### Selection from crystals that contain aluminium on the basis of band gap

The aim was to find which of 10 crystals that contain aluminium has a band gap of 5.897 eV to within 0.200 eV. Candidates were calculated one after another with VASP at the TPSS level. The structures used here were obtained from a preceding relaxation with PBEsol. For each candidate, the mean atomic mass is already known and is given in the table below.

| candidate | structure | mean atomic mass (u) |
|---|---|---|
| Al3SbAsP | Imm2 | 51 |
| LaYAl2O6 | I-42m | 38 |
| AlBAs2 | P-4m2 | 47 |
| AlAg | R-3m | 67 |
| Y2ScAlO6 | R-3 | 35 |
| AlAgAu | R3m | 111 |
| Al6Ga4InBSb12 | Cm | 84 |
| VAlSe2O2 | Cmmm | 45 |
| Al2Cu4Pt | R3m | 72 |
| AlHO2 | Pnma | 15 |

Among crystals that contain aluminium, a higher mean atomic mass has been found in earlier results to go mostly with a smaller band gap, and the selection was guided accordingly.

A value of 0.000 eV was obtained for the first candidate, VAlSe2O2. Since the value fell short of the target, AlHO2, with a lower mean atomic mass of 15 u, was calculated next, yielding 6.143 eV. As the value was too high, Y2ScAlO6 was taken next because of its higher mean atomic mass of 35 u. A value of 4.601 eV was obtained. The search did not yield the wanted crystal. According to the rule followed and the results collected, its mean atomic mass should lie between 15 u and 35 u. No candidate that remains untried has a mean atomic mass in this interval. The closest result was obtained for AlHO2, for which 6.143 eV was computed.